Choosing the strain along [010] under uniaxial stress that gives W4TeSe4S3 (Cm) a target effective hole mass

We search for the strain along [010] under uniaxial stress that gives W4TeSe4S3 (Cm) an effective hole mass of 0.904 mₑ within 0.006 mₑ. The effective hole mass is calculated with rev-vdW-DF2 in VASP. Only the settings -1.6, -0.8, 0, +0.8 and +1.6 % are available for calculation.

At +1.6 %, the first run yields 0.882 mₑ. At the starting setting, which lies at one end of the range, the value came out too low. All remaining candidates lie on one side of this setting. Of these, 0 % was run next. Its result is 0.932 mₑ.

The last two runs, joined by a straight line, point to about +0.90 %. The closest available setting, +0.8 %, gives 0.907 mₑ. This is within the tolerance. The search is complete.